Aim: a crystal among 8 films with (001) faces with an ionisation energy of 5.16 eV, within 0.10 eV. Method: PBE in GPAW, one candidate at a time. I took the crystal structures from a previous relaxation with LDA.

The table below lists the band gap of each candidate, taken from earlier calculations.

```
candidate      crystal structure                    film  band gap (eV)
FeS2(001)                      –   8 Å, S at the surface           0.52
Ta2O5(001)                  C2/m                  13.8 Å           2.19
PbS(001)               rock salt                   5.9 Å           1.66
ZrHfO4(001)               P2_1/c                  10.7 Å           3.63
SiO2(001)               P4_12_12                   6.8 Å           3.77
ZnSnO3(001)                 C2/m                  17.4 Å           1.43
TiO2(001)               P4_2/mnm                   8.8 Å           2.45
Fe3Se2S4(001)                  –  8 Å, Se at the surface           0.40
```

In earlier results for films with (001) faces, the ones with a larger band gap have mostly shown a higher ionisation energy. This guides which candidate I try next.

The first candidate is SiO2(001), which gives 7.88 eV.

Since the result exceeds the target, I choose ZnSnO3(001), with a smaller band gap of 1.43 eV. It yields 7.65 eV.

Too high. The next candidate has a smaller band gap: Fe3Se2S4(001) (0.40 eV). The result is 4.35 eV.

I estimate with a straight line through the last two results that the target lies at a band gap of about 0.65 eV. The nearest remaining candidate, FeS2(001) (0.52 eV), gives 4.50 eV.

Outcome: no crystal found. The window for the band gap set by the results and the search rule runs from 0.52 eV to 1.43 eV, and I have no untried candidate inside it. Closest result: FeS2(001), 4.50 eV.